Selecting a crystal from the crystals that contain selenium by its band gap

Calculations with SIESTA 5.4.2 at the PBEsol+D3 level were carried out candidate by candidate to find which of 12 crystals that contain selenium has a band gap of 1.09 eV within 0.04 eV. The following table collects the formation energies of the candidates, which are known from earlier calculations.

\begin{tabular}{lrr}
\hline
candidate & structure & formation energy (eV/atom) \\
\hline
AlGaIn2Se6 & P-6m2 & -0.513 \\
Al2TeSe & R3m & -0.466 \\
Hg5Se2S3 & R3m & -0.203 \\
Sb4Te3Se3 & C2/m & -0.190 \\
Mg2HgTe2Se & I-4m2 & -0.673 \\
Ga4Se3S & P3m1 & -0.641 \\
Al4Se3S & R3m & -0.748 \\
Zn2TeSe & Pmn2\_1 & -0.360 \\
Na4Ag4Te2SeS & I4mm & -0.578 \\
AlTlSe2 & I4/mcm & -0.769 \\
ZnSnSe2 & R3m & -0.344 \\
BaNa3LuSe4 & P-43m & -1.221 \\
\hline
\end{tabular}

For crystals that contain selenium, earlier results indicate that the band gap is mostly smaller where the formation energy is higher. We use this to guide the choice.

For the first candidate, Hg5Se2S3, the calculation gives 0.00 eV.

With the result below the target, we turned to Ga4Se3S, whose formation energy of -0.641 eV/atom is lower, and found 0.88 eV.

A linear estimate from the last two results places the target near a formation energy of -0.746 eV/atom. The closest remaining candidate is Al4Se3S, with -0.748 eV/atom. It gives 1.08 eV.

With this result, the search has found the crystal it was looking for, after three runs.